## Searching among crystals of space group P-43m for a given band gap

Our task is to find, among 12 crystals of space group P-43m, a crystal whose band gap equals 1.93 eV within 0.10 eV. Calculations with GLLB-SC in GPAW 26.7.0 are carried out for one candidate at a time. The structures on which these results rest had been relaxed with r2SCAN beforehand. Each candidate's mean atomic mass is known already, and the table below lists it.

| candidate | mean atomic mass (u) |
|---|---|
| AlGa3Sb4 | 90.4 |
| Zn3CdTe4 | 102.4 |
| Cd4Te3S | 108.1 |
| Ga3BN4 | 34.5 |
| Mg3ZnTe4 | 81.1 |
| Mg4TeSe3 | 57.7 |
| AlGa3P4 | 45.0 |
| Zn4TeSe3 | 78.3 |
| Mg3ZnSe4 | 56.8 |
| Si3As4 | 54.8 |
| Mg3ZnS4 | 33.3 |
| Sc3AlN4 | 27.2 |

For crystals of space group P-43m, earlier results indicate that the band gap is mostly smaller where the mean atomic mass is higher. The choice of candidate is guided accordingly.

We begin with Zn3CdTe4, for which the calculation gives 1.69 eV.

Since the value is too low, the next candidate should have a lower mean atomic mass. We choose AlGa3Sb4 (90.4 u), which gives 0.65 eV.

Contrary to the guide, the value for AlGa3Sb4 departs from the target. The mean atomic mass does not account for everything, and the search is continued. Since the value is too low, the next candidate should have a lower mean atomic mass. We choose Mg4TeSe3 (57.7 u), which gives 4.27 eV.

A linear estimate from the last two results places the target near a mean atomic mass of 78.8 u. The closest remaining candidate is Zn4TeSe3, with 78.3 u. It yields 1.91 eV.

This meets the requirement, and the search is complete after four runs.